**Finding a suitable minimum direct gap among crystals that contain tantalum**

Using PBEsol in Quantum ESPRESSO 7.5, we calculate the minimum direct gap of 15 crystals that contain tantalum one at a time until one reaches 2.765 eV, within 0.090 eV. Earlier calculations provide the formation energy for all of the candidates, summarised in the table that follows.

```
candidate       structure  formation energy (eV/atom)
ScTaO4               Pnc2                     -3.2646
Ta2O5                C2/c                     -2.8989
Li2TaVO6               R3                     -2.5496
TaBiO4             Pmn2_1                     -2.0996
Ta2O5                Pmm2                     -2.8614
LiTaO3                R-3                     -2.7332
TaCoSi       half-Heusler                     -0.6739
Ca2TaGaN4            P4mm                     -0.9809
Li2TaNbO6              C2                     -2.6587
TaNbAg2O6             R-3                     -1.9632
TaNb2VO10            Amm2                     -2.5835
Ba3LaTa3O12           R3m                     -3.1371
Li4TaAlO6            Amm2                     -2.5225
TaAlO4              P-4m2                     -2.8135
Ca2Ta2O7            Fd-3m                     -3.1198
```

The choice of candidates is guided by earlier results for crystals that contain tantalum, in which a higher formation energy usually came with a smaller minimum direct gap.

1. The first candidate is Li2TaNbO6, and its minimum direct gap comes out as 3.846 eV.
2. As the value is too high, the next candidate should have a higher formation energy. For TaNbAg2O6, with -1.9632 eV/atom, the calculation gives 1.515 eV.
3. The last two results, joined by a straight line, point to a formation energy of about -2.3362 eV/atom. We take Li4TaAlO6, whose formation energy of -2.5225 eV/atom is closest, and obtain 3.670 eV.
4. Drawing a straight line through the two most recent results, the target corresponds to a formation energy of roughly -2.2876 eV/atom. Of the candidates left, TaBiO4 (-2.0996 eV/atom) is nearest, and its result is 2.732 eV.

This crystal is therefore the one being looked for, and the search stops.